### Shear strain between [110] and [001] needed for a chosen band gap in C (diamond)

We looked for the shear strain between [110] and [001] at which the band gap of C (diamond) comes to 3.892 eV, allowing a tolerance of 0.010 eV. Each run used PBEsol in Quantum ESPRESSO. Bear in mind that we can only look at 0, +1.8, +3.6 and +5.4 %, since those are the settings for which runs can be done here.

The search begins at 0 %, which gives 4.039 eV.

The first run sat at one end of the available settings and its value came out too high. That leaves only the settings on one side, so the next run uses +3.6 %, which gives 3.889 eV.

This is within the tolerance of the target, so the search stops here after two runs.

An interpolation between the runs puts the point where the value equals 3.892 eV at about +3.53 %.